Setting the density of SbSBr (Pnma) through the biaxial strain in the (100) plane

At which biaxial strain in the (100) plane does the density of SbSBr (Pnma) reach 4.75 g/cm³, within 0.01 g/cm³? We answer this with PET-MAD-S 1.6+D3(BJ) calculations in UPET. Only the settings -1.2, 0, +1.2 and +2.4 % can be used.

We start at −1.2 %. The result is 4.87 g/cm³. So far the value is too high. We know that stretching a crystal usually lowers its density. The search therefore moves to +1.2 % and obtains 4.75 g/cm³. The target is met within the tolerance, and the search is complete.